The question is which of 8 crystals of space group I-4m2 that contain phosphorus has a volume per atom of 22.16 Å³, within 0.30 Å³. The volume per atom is calculated for one candidate at a time with LAK in VASP. Already available for all candidates is the mean atomic mass, as listed below.

<table>
<tr><th>candidate</th><th>mean atomic mass (u)</th></tr>
<tr><td>Al5As2P3</td><td>38</td></tr>
<tr><td>Ga5AsP4</td><td>55</td></tr>
<tr><td>In5As4P</td><td>90</td></tr>
<tr><td>Y2CuPSe2</td><td>72</td></tr>
<tr><td>In5AsP4</td><td>77</td></tr>
<tr><td>Al2In3P5</td><td>55</td></tr>
<tr><td>In5Sb3P2</td><td>100</td></tr>
<tr><td>Ga5As2P3</td><td>59</td></tr>
</table>

Previous calculations on crystals of space group I-4m2 that contain phosphorus mostly show a larger volume per atom for those with a higher mean atomic mass. The search was guided accordingly.

A first calculation for Ga5AsP4 yields 21.57 Å³.

The result is below the target. Ga5As2P3, whose mean atomic mass is higher (59 u), is calculated next, and 22.12 Å³ is obtained.

The target of 22.16 Å³ is met within the tolerance, so this crystal is the one that was looked for.